The question is which of 10 crystals that contain silver has an elastic constant C12 of 27 GPa within 2 GPa. To answer it, we calculate the elastic constant C12 with PET-MAD-S 1.6 in UPET 0.3.1, taking the candidates one by one. The following table summarises the formation energy for all candidates, as obtained in earlier calculations.

| candidate | structure | formation energy (eV/atom) |
|---|---|---|
| NaAgSe | P4/nmm | −0.7503 |
| Li3AgSe2 | R-3m | −0.8815 |
| In2AgBiSe2 | I-4m2 | −0.3246 |
| Th2Ag | I4/mcm | −0.1872 |
| AgAuPdSn2 | P3m1 | −0.0969 |
| SrAgHSe | P4/nmm | −0.9408 |
| In3AgSb2Te2 | P-4m2 | −0.3035 |
| ScAgS2 | P-42_1m | −1.4274 |
| ZnAgP | half-Heusler | −0.0140 |
| Li5AgCl6 | P-3m1 | −1.8394 |

Since earlier results for crystals that contain silver mostly pair a higher formation energy with a higher elastic constant C12, we can use the formation energy to steer the search among these candidates.

The first candidate is ZnAgP, and the calculation gives an elastic constant C12 of 70 GPa.

Since the result is too high, SrAgHSe comes next. Its formation energy of −0.9408 eV/atom is lower. The calculation gives 26 GPa.

This crystal thus meets the target of 27 GPa within the tolerance, and the search is complete after two runs.